Goal: find, among 8 crystals of three elements, a crystal whose minimum direct gap is 0.80 eV within 0.10 eV. Calculations use LDA in Quantum ESPRESSO, one candidate at a time. The geometries used here come from an earlier relaxation with PBEsol.

For guidance, the table gives the known mean atomic mass of every candidate.

| candidate | mean atomic mass (u) |
|---|---|
| BPO4 (P3_121) | 17.63 |
| RuSbTe (P2_1/c) | 116.81 |
| GaInO3 (P6_3/mmc) | 46.51 |
| Pb2TeS (R-3m) | 143.51 |
| LaAlO3 (R-3c) | 42.78 |
| BaZnO2 (P3_121) | 58.68 |
| ScAlN2 (Pmc2_1) | 24.99 |
| Be5CdSe6 (P3m1) | 52.61 |

Previous data on crystals of three elements link a higher mean atomic mass to a smaller minimum direct gap in most cases, and that steers which candidate comes next.

1. For LaAlO3, the first candidate, the calculated minimum direct gap is 4.00 eV.
2. With the value too high, RuSbTe comes next for its higher mean atomic mass of 116.81 u, and it gives 0.77 eV.

Close enough to 0.80 eV. This crystal is the one, found after two runs.